The formation energy across crystals that contain carbon and the search for a target value

The task is to find, among 12 crystals that contain carbon, a crystal whose formation energy is −0.94 eV/atom, within 0.05 eV/atom. Each candidate is calculated in turn with r2SCAN as implemented in VASP 6.6.1. For each candidate, the volume per atom from earlier calculations is given in the table below.

| candidate | structure | volume per atom (Å³) |
|---|---|---|
| Al2PbC2 | P-3m1 | 14.31 |
| SiCO4 | P-3m1 | 13.65 |
| NbW3C2N2 | Pmm2 | 10.52 |
| Pb4CI4 | I4/mmm | 32.02 |
| Nb4C3N | Pm-3m | 11.34 |
| Ta3W3C5 | Cm | 11.40 |
| Ta6CN2 | P312 | 13.47 |
| Hf2SiC | Imm2 | 14.52 |
| Ge4SnPb4C | R3m | 28.68 |
| NbC | rock salt | 11.45 |
| KSeCN | Pbcm | 22.60 |
| Nb2CrCN2 | P-3m1 | 10.41 |

Earlier results for crystals that contain carbon show a tendency for the formation energy to be higher when the volume per atom is larger. This is used to guide the selection.

1. Starting with Al2PbC2, we obtain a formation energy of 0.27 eV/atom.
2. This is too high, so a crystal with a smaller volume per atom comes next: Nb2CrCN2, whose volume per atom is 10.41 Å³. It gives −0.91 eV/atom.

No further crystals need to be examined, since this one meets the target within the tolerance.